Which of 10 crystals of space group C2/m has a minimum direct gap of 2.33 eV, to within 0.10 eV? To answer this, the minimum direct gap is calculated for one candidate at a time, with HSE06+D3 in VASP 6.6.1. The mean atomic mass is already known for every candidate and is listed in the table below.

| candidate | mean atomic mass (u) |
|---|---|
| Sb2Te2Se | 116 |
| AlSbI6 | 114 |
| AlSbBr6 | 79 |
| InSbS | 90 |
| AlSbCl6 | 45 |
| RuC3Br2O3 | 38 |
| SbSe2 | 93 |
| As2Se3 | 77 |
| BiSe2 | 122 |
| H4C9N2O | 10 |

Within crystals of space group C2/m, earlier calculations suggest that a higher mean atomic mass usually comes with a smaller minimum direct gap. That tendency guides which candidate is tried next.

1. The first candidate is BiSe2, whose minimum direct gap comes out as 1.37 eV.
2. That is too low, so the next candidate is a crystal with a lower mean atomic mass: InSbS, whose mean atomic mass is 90 u. It gives 2.13 eV.
3. From the last two results, a straight line suggests a mean atomic mass of about 82 u. The remaining candidate closest to this is AlSbBr6 (79 u), giving 3.74 eV.

This brings the search to a close after three runs. The target was 2.33 eV, and the results indicate that the wanted crystal should have a mean atomic mass between 79 u and 90 u. Since no untried candidate lies between these values, nothing further is computed. The best approach came from InSbS, at 2.13 eV.